A series of PBE calculations with VASP 6.6.1 was used to identify the share of Cd replaced by Mg at which the formation energy of Cd6Te5Se (P31m) comes to −0.948 eV/atom, within 0.020 eV/atom. Calculations are available only at the following settings: 0, 16.7, 50, 83.3 and 100 %.

At 83.3 %, the calculation gives −0.854 eV/atom.

As the result lies above the target and a single run does not indicate which way to proceed, we tried 16.7 %, which gives −0.555 eV/atom.

The previous change moved the value away from the target. A run on the opposite side, at 100 %, yields −0.935 eV/atom.

This lies within the tolerance of the target value, and the search therefore stops here.